The aim is the pressure at which TiC (rock salt) has a Poisson's ratio of 0.2171, to within 0.0008. Calculations use PBEsol in Quantum ESPRESSO. The choice is limited to 0, 3, 6 and 12 GPa, since calculations are possible at these settings and at no others.

The search begins at 0 GPa, with a result of 0.2150. The first run used the setting at one end of the range, and its result was too low. Only settings on one side remain, so the next run used 6 GPa, which gave 0.2225. By a straight line through the last two runs, the target lies at about 1.7 GPa. Taking the nearest setting, 3 GPa, the result is 0.2188. The search ends without a match. The target of 0.2171 lies between the results for 0 GPa and 3 GPa, which are adjacent settings, yet both miss the tolerance. Of the two, 3 GPa comes closest with 0.2188. Linear interpolation puts the target near 1.7 GPa.

The following table gathers these runs in the order in which they were made.

```
pressure (GPa)  Poisson's ratio
0                        0.2150
6                        0.2225
3                        0.2188
```